Selecting a crystal with a target substitution energy from tin-doped crystals

The aim is to identify, among 11 tin-doped crystals, one with a substitution energy of 8.63 eV within 0.20 eV, and to this end the candidates are calculated one at a time with r2SCAN in the unnamed plane-wave code.

For each of the candidates, the change in volume per atom is known from previous calculations, as summarised in the table that follows.

| candidate | crystal structure | defect | change in volume (%) |
|---|---|---|---|
| Mg4Ag3Au | Im-3m | Sn-doped, cell of 32 atoms | 1.05 |
| La2Ti2O7 | Fd-3m | Sn-doped, cell of 44 atoms | 1.10 |
| Ti2NbN3 | I4/mmm | Sn-doped, cell of 30 atoms | 1.43 |
| CuPd | CsCl type | Sn-doped, cell of 32 atoms | 1.81 |
| Ti3In | P6_3/mmc | Sn-doped, cell of 24 atoms | -0.20 |
| GeSe2 | I-42d | Sn-doped, cell of 48 atoms | 0.03 |
| NiSi | P2_13 | Sn-doped, cell of 32 atoms | 2.92 |
| CaCdBiF | P4/nmm | Sn-doped, cell of 32 atoms | -0.40 |
| GeO2 | P4_2/mnm | Sn-doped, cell of 48 atoms | 1.83 |
| In7Sb2As5 | C2/m | Sn-doped, cell of 28 atoms | 0.09 |
| SiC | P6_3mc | Sn-doped, cell of 72 atoms | 3.27 |

For tin-doped crystals, earlier results indicate that a larger change in volume per atom mostly comes with a higher substitution energy. This relation is used to direct the search.

Starting with Sn-doped In7Sb2As5, the calculation gives a substitution energy of 0.30 eV. The result lies below the target, so the next candidate should have a larger change in volume per atom. This is Sn-doped SiC, whose change in volume per atom is 3.27 %, and it yields 8.65 eV. This is accordingly the crystal that the search set out to find.